This memo reports a search among 11 crystals of space group Pmmm that contain silicon for one with a shear modulus of 41.1 GPa, to within 1.0 GPa. Candidates are calculated one after another with PET-OMAD-S using UPET 0.3.1.

Known values of the formation energy, from earlier calculations, are as follows.

\begin{tabular}{lr}
\hline
candidate & formation energy (eV/atom) \\
\hline
Ti3VSi2Ge2 & -0.4828 \\
ZrTi2VSi4 & -0.5228 \\
ZrMoSi2 & -0.3573 \\
ZrTi3Si4 & -0.6002 \\
V4Si3Ge & -0.3258 \\
HfWSiC & 0.2904 \\
HfNb3Si4 & -0.4410 \\
Ti2NbVPdSi3 & -0.5489 \\
ZrVPd2Si4 & -0.5816 \\
TiNbSiGe & -0.4489 \\
Ti2NbVSi4 & -0.4974 \\
\hline
\end{tabular}

As earlier results for crystals of space group Pmmm that contain silicon show, a higher formation energy usually means a higher shear modulus. Candidates are chosen with this in mind.

A first calculation for HfWSiC returns 86.0 GPa. That is too high, so a crystal with a lower formation energy is next: HfNb3Si4, with a formation energy of −0.4410 eV/atom. It gives 55.2 GPa. With the result too high, the search moves to ZrTi3Si4, whose formation energy is −0.6002 eV/atom, a lower value. It yields 41.1 GPa. The crystal meets the requirement, so no further candidates are checked. Total: three runs.